**Finding the biaxial strain in the (0001) plane at which BN (P6_3/mmc) reaches a chosen band gap**

The task is to find the biaxial strain in the (0001) plane at which BN (P6_3/mmc) has a band gap of 5.209 eV, to within 0.030 eV, using calculations with G0W0@PBEsol in VASP. Before these calculations, all structures were relaxed with a different method, rev-vdW-DF2. The set of possible settings is fixed: runs can be made at -2.4, -1.2, 0, +1.2 and +2.4 %, but not at any other value.

A first run at +2.4 % gives a value of 4.829 eV. Run one took an extreme setting and fell short. Settings on one side are all that is left. Trying +1.2 % gives 4.959 eV. If we draw a straight line through the two most recent results, it meets the target near -1.1 %. We therefore run at -1.2 %, the closest setting we can use, and get 5.217 eV. Since the value now falls within the tolerance, no further runs are needed, and the search finishes after three runs.

The runs discussed so far are summarised below, in the sequence in which they were performed.

```
strain (%)	band gap (eV)
2.4	4.829
1.2	4.959
-1.2	5.217
```